Finding a target density among crystals of space group Pm

The task is to find, among 11 crystals of space group Pm, one with a density of 4.4 g/cm³, to within 0.4 g/cm³. Each candidate is calculated separately with PBEsol in GPAW.

Each candidate's mean atomic mass is known from the start and appears in the following table.

| candidate | mean atomic mass (u) |
|---|---|
| ZrTi2TaSi4 | 60.03 |
| CuSbS2O8 | 31.45 |
| Al2Co5Cu3 | 53.93 |
| Pt3IrGe4 | 133.50 |
| Ag5Pt3 | 140.57 |
| Ga2In2SbAs3 | 89.45 |
| MnCo4W3P4 | 80.51 |
| ZrPd3Si3Ge | 70.92 |
| ScAl2InN4 | 33.72 |
| GaAgSeS | 72.16 |
| ScAlGaInN4 | 39.06 |

For crystals of space group Pm, previous results suggest a simple guide: where the mean atomic mass is higher, the density is mostly higher as well. The candidates are picked with this in mind.

The search starts with GaAgSeS, which gives 6.4 g/cm³. That is too high, so the next candidate has a lower mean atomic mass: Al2Co5Cu3, with 53.93 u. It gives 7.8 g/cm³. With Al2Co5Cu3 the value moved away from the target. The mean atomic mass is a useful guide but not a complete one, so we continue. Since the result lies above the target, we turn to a crystal with a lower mean atomic mass. This is CuSbS2O8, at 31.45 u, and it gives 4.0 g/cm³. This is close enough to 4.4 g/cm³, so this crystal is the answer to the search.